### Finding the biaxial strain in the (110) plane that gives Ge3C (P-4m2) the wanted strain normal to the plane

At what biaxial strain in the (110) plane does the strain normal to the plane of Ge3C (P-4m2) come to -2.9 % (within 0.3 %)? To find out, we ran MACE-MPA-0 calculations in MACE 0.3.16. Runs can only be done at the following settings: -2.4, -1.2, +1.2 and +2.4 %.

Starting at -1.2 %, we get 1.5 %.
Running +1.2 % next gives -1.5 %. The choice of side comes from the fact that a crystal that is stretched in a plane usually gets thinner across it, and the value before it was too high.
A linear estimate based on the last two runs lands at about +2.3 %. The run at the nearest setting, +2.4 %, gives -2.9 %.
This is close enough to the target of -2.9 %, which ends the search after three runs.